Finding a crystal with a chosen longitudinal speed of sound among crystals that contain calcium

Which of these 11 crystals that contain calcium has a longitudinal speed of sound of 4.41 km/s, within 0.10 km/s? I calculate the longitudinal speed of sound one candidate at a time, with PET-OMat-S in UPET. The mean atomic mass of each candidate is already known:

| candidate | structure | mean atomic mass (u) |
|---|---|---|
| RbCaF3 | cubic perovskite | 36.51 |
| CaTiGa4 | P6/mmm | 61.14 |
| CaCu2SnSe3S | Cm | 69.36 |
| Ca4SiGe7 | R3m | 58.07 |
| CaAg3Pt2 | P6/mmm | 125.64 |
| Ca6PbBiN2 | Fm-3m | 68.47 |
| CaCu4Sb12 | Im-3 | 103.26 |
| BaCaMn2O6 | P4/mmm | 38.33 |
| CaMgCo4S8 | F-43m | 39.76 |
| SrCaTi2O6 | Fm-3m | 31.94 |
| Ca2LaFeO6 | R-3 | 37.09 |

Among crystals that contain calcium, a higher mean atomic mass has mostly gone with a lower longitudinal speed of sound in earlier results. This guides my choice.

First candidate: CaCu2SnSe3S. Result: 3.80 km/s. Too low a result was obtained, and the next candidate, Ca4SiGe7, was picked for its lower mean atomic mass of 58.07 u. Its result is 4.99 km/s. A linear estimate gives a mean atomic mass of about 63.57 u. Among the remaining candidates, CaTiGa4 is closest with 61.14 u. It gives 4.35 km/s. So this is the one, and I stop here.